# Target volume per atom for AlGaPt10P2 (Pmmm): search over the strain along [100] under uniaxial stress

We search for the strain along [100] under uniaxial stress that brings the volume per atom of AlGaPt10P2 (Pmmm) to 15.396 Å³ ± 0.004 Å³. All runs use SevenNet-0 in SevenNet 0.13.0. Only the settings -1.5, 0, +1.5 and +3 % can be used.

At 0 %, the first run gives 15.411 Å³. The last result is too high, and stretching a crystal usually gives it more volume. The next setting is -1.5 %. It yields 15.397 Å³. This is within the tolerance, so the search ends.